## The Fermi velocity across crystals of three elements and how to hit a target

The aim here is to find, among 13 crystals of three elements, one with a Fermi velocity of 4.6 ×10⁵ m/s to within 0.2 ×10⁵ m/s. Each candidate is calculated in turn using vdW-DF-cx in SIESTA 5.4.2. The geometries were taken from an earlier relaxation carried out with PBE. Below we list the mean atomic mass, which is already available for all candidates.

| candidate | structure | mean atomic mass (u) |
|---|---|---|
| TiCrN2 | P3m1 | 32.0 |
| TaSiGe | I4mm | 93.9 |
| TaNbB2 | R-3m | 73.9 |
| TaNbC2 | R-3m | 74.5 |
| Ti2AlGa | Pmmm | 48.1 |
| TaMoB2 | R-3m | 74.6 |
| AlNiCu2 | Cmmm | 53.2 |
| AlCoCu2 | Cmmm | 53.3 |
| Ni2SiGe | Pmm2 | 54.5 |
| FeCoB2 | Amm2 | 34.1 |
| CoNiPt | Imm2 | 104.2 |
| NbVN2 | P3m1 | 43.0 |
| ZrHfN2 | P-6m2 | 74.4 |

Among crystals of three elements, earlier results indicate that the mean atomic mass and the Fermi velocity tend to rise together. This is used to guide the choice.

The first candidate is TiCrN2, with a Fermi velocity of 3.4 ×10⁵ m/s. The value falls short, so we move to Ti2AlGa, with a higher mean atomic mass of 48.1 u, and obtain 3.3 ×10⁵ m/s. The outcome for Ti2AlGa runs against the rule of thumb, so the mean atomic mass cannot be all that matters. We proceed with the remaining candidates. Since the result is below the target, the next candidate should have a higher mean atomic mass. We pick Ni2SiGe (54.5 u), which gives 5.7 ×10⁵ m/s. From a linear estimate based on the last two results, the target lies at a mean atomic mass of about 51.6 u. Among those left, AlNiCu2 is nearest (53.2 u) and gives 4.7 ×10⁵ m/s. This crystal fits the target of 4.6 ×10⁵ m/s, which ends the search.